Search among crystals of space group R3m that contain arsenic for a specified band gap

The aim of this search is to identify, among 10 crystals of space group R3m that contain arsenic, one whose band gap equals 1.0 eV to within 0.1 eV. Each candidate was calculated individually with VASP at the r2SCAN+rVV10 level. The crystal structures had previously been relaxed with PBE. Known values of mean atomic mass for the candidates are collected in the table below.

<table>
<tr><th>candidate</th><th>mean atomic mass (u)</th></tr>
<tr><td>Y4CdAs4S</td><td>80.0</td></tr>
<tr><td>Al5SbAs4</td><td>55.6</td></tr>
<tr><td>AlGaAsN</td><td>46.4</td></tr>
<tr><td>Hg2AsF</td><td>123.8</td></tr>
<tr><td>Ga5As3P2</td><td>63.5</td></tr>
<tr><td>AlGa3InAs5</td><td>72.6</td></tr>
<tr><td>VWAsC</td><td>80.4</td></tr>
<tr><td>AlIn3Sb2As2</td><td>95.6</td></tr>
<tr><td>In5As3P2</td><td>86.1</td></tr>
<tr><td>Al5As3P2</td><td>42.2</td></tr>
</table>

Previous results for crystals of space group R3m that contain arsenic show a general tendency for the band gap to be smaller when the mean atomic mass is higher, and candidates were chosen with this in mind.

The first calculation, for Hg2AsF, yields a band gap of 0.0 eV.

As the result falls short of the target, we turned to In5As3P2, whose mean atomic mass is lower (86.1 u). The calculated value is 0.2 eV.

The value lies below the target. The next candidate, Al5SbAs4, has a lower mean atomic mass of 55.6 u and yields 0.9 eV.

The search is thus completed with Al5SbAs4, whose value of 0.9 eV meets the target, after three runs.